# Adjusting the thickness of a film with (010) faces to set the electron affinity of InCdAgSe3 (Cm)

Calculations at the PBEsol level in the unnamed code were used to locate the thickness of a film with (010) faces at which InCdAgSe3 (Cm) attains an electron affinity of 4.32 eV, to within 0.03 eV. Runs can be carried out only at 4.3, 6.4, 8.5 and 10.7 Å, with no intermediate settings.

A first calculation at 4.3 Å gives a value of 4.03 eV. With the first run placed at one end of the range of settings and its result too low, all remaining candidates lie on a single side. Among them, 8.5 Å comes next, and it gives 4.44 eV. The results at 4.3 Å and 8.5 Å enclose the target, so we continued at 6.4 Å between them, which gives 4.34 eV. This agrees with the target of 4.32 eV within the tolerance, and the search therefore ends here.